This search looked for a longitudinal speed of sound of 4.674 km/s, within 0.200 km/s, among 12 crystals of space group Pm-3m. The longitudinal speed of sound was computed candidate by candidate with PBE in Quantum ESPRESSO. The table below records the mean nearest-neighbour distance of each candidate, taken from earlier calculations.

\begin{tabular}{lr}
\hline
candidate & mean nearest-neighbour distance (Å) \\
\hline
Sr3SnO & 2.8005 \\
YTi3N4 & 2.2169 \\
Zr4CN3 & 2.3110 \\
Na4Br3F & 2.9164 \\
Ti4CN3 & 2.1330 \\
Sr3CdF8 & 2.4580 \\
Hf4CN3 & 2.2852 \\
Sr4SeO3 & 2.7897 \\
Li4H3Cl & 2.2601 \\
ScIn3N4 & 2.3343 \\
Na4HCl3 & 2.7967 \\
SnPb3Te4 & 3.2633 \\
\hline
\end{tabular}

For crystals of space group Pm-3m, earlier results indicated that the longitudinal speed of sound was mostly lower when the mean nearest-neighbour distance was larger. Candidates were picked on that basis. For Li4H3Cl, the first candidate, the result was 7.718 km/s. Too high. A larger mean nearest-neighbour distance was sought, and Na4HCl3, at 2.7967 Å, gave 4.733 km/s. This was the crystal sought, and the search for 4.674 km/s ended after two runs.